# Search over biaxial strain in the (0001) plane for a target volume per atom in CsTlPb2F6 (R3)

Task for CsTlPb2F6 (R3): tune the biaxial strain in the (0001) plane until the volume per atom hits 22.47 Å³, within 0.01 Å³. All runs use PBE in VASP. The only settings we can calculate are -1, -0.5, 0, +0.5 and +1 %.

We start at 0 % and get 22.53 Å³. The value so far is too high. Since stretching a crystal usually gives it more volume, the next run moves to −0.5 %, which gives 22.47 Å³. This is within the tolerance, so the search stops here.